This brief searches 13 crystals of space group P4/mmm for a volume per atom of 15.6 Å³ within 0.8 Å³. Candidates are calculated one by one with PBE in VASP. The candidates are listed below with their mean atomic mass, which is already known.

| candidate | mean atomic mass (u) |
|---|---|
| Os | 190 |
| Al6CoRu5 | 61 |
| Ga3Bi2N3 | 84 |
| NiPt | 127 |
| PtF2 | 78 |
| TaTlO4 | 75 |
| Ca2Ge3N | 52 |
| Al6FeCo5 | 43 |
| SiBN2 | 17 |
| Mg3ZnS4 | 33 |
| Al2RuCN2 | 33 |
| HgPbH3 | 82 |
| BaY | 113 |

Earlier results suggest that, within crystals of space group P4/mmm, the volume per atom is mostly larger where the mean atomic mass is higher. This informs the next choice.

1. A first calculation, for Al6CoRu5, gives 13.3 Å³.
2. Too low, so the search moves to a higher mean atomic mass and takes TaTlO4, with 75 u. The result is 11.6 Å³.
3. The result for TaTlO4 moved away from the target, against the rule of thumb, so the mean atomic mass is not all that counts. The search continues. As the value is below the target, Ga3Bi2N3 is chosen next for its higher mean atomic mass of 84 u. It yields 30.1 Å³.
4. Too high, so the search moves to a lower mean atomic mass and takes PtF2, with 78 u. The result is 15.5 Å³.

The result is close enough to the target, and the search among crystals stops here.